The question here is which of 13 silver-doped crystals that contain tellurium has a change in volume per atom of -0.445 %, within 0.100 %. The change in volume per atom was calculated with PBE in VASP, for one candidate at a time.

The following table lists the distance to the site's neighbours of each candidate, taken from earlier calculations.

```json
[
  {"candidate": "Mg3PbTe2Se2", "crystal structure": "R3m", "defect": "Ag-doped, cell of 32 atoms", "mean distance to neighbours (Å)": 2.9240},
  {"candidate": "GaCuTe2", "crystal structure": "R-3m", "defect": "Ag-doped, cell of 28 atoms", "mean distance to neighbours (Å)": 2.9021},
  {"candidate": "Pb5Te4Se", "crystal structure": "Fmmm", "defect": "Ag-doped, cell of 30 atoms", "mean distance to neighbours (Å)": 3.1499},
  {"candidate": "ZnTe", "crystal structure": "zinc blende", "defect": "Ag-doped, cell of 32 atoms", "mean distance to neighbours (Å)": 2.7558},
  {"candidate": "Hg2TeSe", "crystal structure": "R3m", "defect": "Ag-doped, cell of 28 atoms", "mean distance to neighbours (Å)": 2.7154},
  {"candidate": "HgTe", "crystal structure": "P3_221", "defect": "Ag-doped, cell of 24 atoms", "mean distance to neighbours (Å)": 2.7595},
  {"candidate": "ZnCdTe2", "crystal structure": "R3m", "defect": "Ag-doped, cell of 28 atoms", "mean distance to neighbours (Å)": 2.8036},
  {"candidate": "CuTe2", "crystal structure": "Pa-3", "defect": "Ag-doped, cell of 24 atoms", "mean distance to neighbours (Å)": 2.9172},
  {"candidate": "K2MnTe2", "crystal structure": "Ibam", "defect": "Ag-doped, cell of 30 atoms", "mean distance to neighbours (Å)": 2.8730},
  {"candidate": "Cd5Te3Se2", "crystal structure": "R3m", "defect": "Ag-doped, cell of 30 atoms", "mean distance to neighbours (Å)": 2.7628},
  {"candidate": "Al2CdTe4", "crystal structure": "I4_1/amd", "defect": "Ag-doped, cell of 28 atoms", "mean distance to neighbours (Å)": 2.7800},
  {"candidate": "Mg3ZnTe4", "crystal structure": "P-43m", "defect": "Ag-doped, cell of 32 atoms", "mean distance to neighbours (Å)": 2.7960},
  {"candidate": "Mg2Zn2HgTe5", "crystal structure": "R3m", "defect": "Ag-doped, cell of 30 atoms", "mean distance to neighbours (Å)": 2.7660}
]
```

For silver-doped crystals that contain tellurium, earlier results indicate that the change in volume per atom is mostly larger where the distance to the site's neighbours is larger. The choice of candidates follows this trend.

The search begins with Ag-doped Hg2TeSe. Its change in volume per atom is -1.327 %. Too low a value calls for a larger distance to the site's neighbours. The next candidate is Ag-doped Al2CdTe4, at 2.7800 Å, and it gives -1.053 %. Fitting a straight line to the last two results gives a distance to the site's neighbours of about 2.9233 Å for the target. The next candidate is Ag-doped Mg3PbTe2Se2 (2.9240 Å), the nearest one remaining, which gives 0.039 %. The linear estimate based on the last two results is a distance to the site's neighbours of about 2.8602 Å. We therefore calculated Ag-doped K2MnTe2, whose distance to the site's neighbours of 2.8730 Å is the closest among those left, and obtained -0.329 %. Since the result is too high, we moved to a smaller distance to the site's neighbours and calculated Ag-doped ZnCdTe2 (2.8036 Å), obtaining 0.299 %. For Ag-doped ZnCdTe2, the value moved away from the target instead of toward it. Clearly the distance to the site's neighbours is not the only factor, but the search goes on. Since the result is too high, we moved to a smaller distance to the site's neighbours and calculated Ag-doped Mg3ZnTe4 (2.7960 Å), obtaining -0.393 %. This crystal therefore meets the requirement, and no further candidates need to be calculated.